Among 13 crystals of space group I-42m, I looked for one with a bulk modulus of 135.17 GPa to within 4.00 GPa, running PET-OMat-S in UPET on one candidate after the other.

Earlier calculations already provide the mean nearest-neighbour distance of all candidates:

```
candidate    mean nearest-neighbour distance (Å)
BeAl2SiAs4                                 2.356
InCd2CuS4                                  2.417
ZnGa2SnN4                                  2.006
BeAl2SiN4                                  1.806
Zn2AlAgS4                                  2.333
Na4Zn3HgAs4                                2.770
Al2GaInSb4                                 2.716
BaLi2SnSe4                                 2.684
ScZn2CuSe4                                 2.478
BeAl2SiP4                                  2.263
NaAg2PS4                                   2.294
Al2Ga2PN3                                  2.013
LiGa2CuTe4                                 2.628
```

In earlier results for crystals of space group I-42m, the mean nearest-neighbour distance and the bulk modulus mostly move in opposite directions. A larger mean nearest-neighbour distance therefore points to a lower bulk modulus, and that guides the choice. The search begins with Al2GaInSb4, which gives 45.39 GPa. To bring the value up, the next candidate has a smaller mean nearest-neighbour distance: BeAl2SiP4 (2.263 Å). The result is 85.10 GPa. Since the value falls short, a candidate with a smaller mean nearest-neighbour distance comes next. That is ZnGa2SnN4 (2.006 Å), which gives 145.88 GPa. The straight line through the two most recent results crosses the target at a mean nearest-neighbour distance of about 2.051 Å. Al2Ga2PN3, at 2.013 Å, is the closest candidate left and gives 137.59 GPa. That matches the target within the tolerance, so the search stops with this crystal.